## Target change in volume per atom within point defects in crystals that contain selenium

Among 9 point defects in crystals that contain selenium, one with a change in volume per atom of 2.0 % within 0.1 % is sought. PBE+D3(BJ) calculations in VASP 6.6.1, one candidate at a time. Earlier calculations give the distance to the site's neighbours of each candidate:

```
candidate    crystal structure                      defect  mean distance to neighbours (Å)
GeSn4Se5S5                P3m1                      25% Bi                           2.8409
Pt4Te3Se3S2               P3m1                    16.7% Cl                           2.6471
Zr2TiSe3S3                P3m1  Sc-doped, cell of 36 atoms                           2.6034
TaNbW2Se8                 Pmm2  Bi-doped, cell of 24 atoms                           3.0239
Sb2Se3                    Pnma   I-doped, cell of 40 atoms                           3.0541
Sn2SeS3                     Cm  Nb-doped, cell of 24 atoms                           2.5030
SnSeS                     P3m1                    12.5% Sb                           2.7454
ReSnSeS3                  P3m1  Al-doped, cell of 24 atoms                           2.5057
Ta2WMoSe8                 Imm2                    12.5% Sb                           2.9361
```

The search is guided by earlier results for point defects in crystals that contain selenium: where the distance to the site's neighbours is larger, the change in volume per atom is mostly larger as well.

The first candidate, Pt4Te3Se3S2 with 16.7% Cl, gives 1.2 %.

Since the result falls short, the next pick has a larger distance to the site's neighbours: SnSeS with 12.5% Sb at 2.7454 Å, yielding 0.1 %.

Against the rule of thumb, the result for SnSeS with 12.5% Sb moved away from the target. Distance to the site's neighbours alone does not decide it. Search continues. Since the target is undershot, the next candidate is I-doped Sb2Se3, whose distance to the site's neighbours is larger at 3.0541 Å, and it returns 2.0 %.

This crystal is the one looked for, and the search ends here.